We look for the strain along [0001] under uniaxial stress that gives In2Ni3S2 (R-3m) a density of 6.66 g/cm³, within 0.01 g/cm³. Each run is a PBE calculation in VASP 6.6.1. Runs were possible at a fixed set of settings only. These were -1.5, 0, +1.5 and +3 %.

A first calculation at 0 % gives 6.71 g/cm³.

The search tries +1.5 % next and gets 6.66 g/cm³. The reason for this choice is simple. The value was too high, and stretching a crystal usually lowers its density. That meets the target of 6.66 g/cm³, so the search is over.